The question is which biaxial strain in the (010) plane gives ZrHfN2O (Cm) a mean nearest-neighbour distance of 2.139 Å, with a tolerance of 0.001 Å. Runs with r2SCAN in VASP settle it. We can run the calculation only at 0, +1.5, +3 and +4.5 %.

At 0 %, the starting point, the calculation yields 2.125 Å.

The value so far is too low. Since stretching a crystal usually moves its atoms apart, the next run moves to +3 %, which gives 2.149 Å.

A straight line through the last two runs reaches the target at about +1.7 %. The nearest available setting is +1.5 %, and it gives 2.139 Å.

Here the result reaches the target of 2.139 Å within the tolerance, and the search ends.